At which biaxial strain in the (100) plane does the band gap of Si6GeC7 (I-4m2) reach 1.132 eV, within 0.020 eV? I answered this with PBE calculations in Quantum ESPRESSO. I have -3, -2, -1 and 0 % to choose from when setting up runs, and nothing in between.

At -3 % the result is 0.944 eV. Since the starting setting was already an extreme one and the result was too low, I could only move in one direction. The next run, with -1 %, gives 1.259 eV. Drawing a straight line through the last two results puts the target near -1.8 %. So next is -2 %, giving 1.118 eV. This meets the target of 1.132 eV within the tolerance, and I stopped after three runs.